## Determination of the biaxial strain in the (0001) plane at which YAlInN3 (P3m1) attains a specified volume per atom

The volume per atom of YAlInN3 (P3m1) is to be brought to 11.59 Å³, within 0.03 Å³, by adjusting the biaxial strain in the (0001) plane. Each run is a MACE-MPA-0 calculation in MACE. The settings open to calculation are restricted to -3, -2, -1 and 0 %.

A first run at −2 % gives 11.75 Å³. It is known that stretching a crystal usually gives it more volume. With the current value too high, the appropriate next setting is therefore −3 %, giving 11.58 Å³. This falls within the tolerance of the target, so the search ends.